# Control of the volume per atom of WMoSe2S2 (Cm) by the strain along [010] under uniaxial stress

The task is to find the strain along [010] under uniaxial stress at which WMoSe2S2 (Cm) has a volume per atom of 18.33 Å³, within 0.01 Å³, using GFN1-xTB in tblite 0.8.0. Calculations are available only at the following settings: -0.8, 0, +0.8 and +1.6 %.

A first run is made at 0 %. It gives 18.13 Å³. The result is too low, and because stretching a crystal usually gives it more volume, the next setting is +1.6 %. It yields 18.33 Å³. The value falls inside the tolerance around the target, 18.33 Å³, and the search ends.